# Finding the biaxial strain in the (001) plane that gives AlGa2InSb4 (Pmm2) a target volume per atom

For AlGa2InSb4 (Pmm2), we look for the biaxial strain in the (001) plane that gives a volume per atom of 29.95 Å³ within 0.04 Å³, using PBEsol calculations in VASP 6.6.1. The setup permits runs at -2.4, -1.6, -0.8 and 0 %. No intermediate or further settings enter the calculation.

Starting at -2.4 %, we find 29.42 Å³. The current value is too low. Since stretching a crystal usually gives it more volume, the search moves to -1.6 %, which gives 29.68 Å³. A linear estimate from the last two runs places the target near -0.77 %. We run at -0.8 %, the closest setting available, and obtain 29.94 Å³. With this result inside the tolerance around the target of 29.95 Å³, the search concludes after three runs.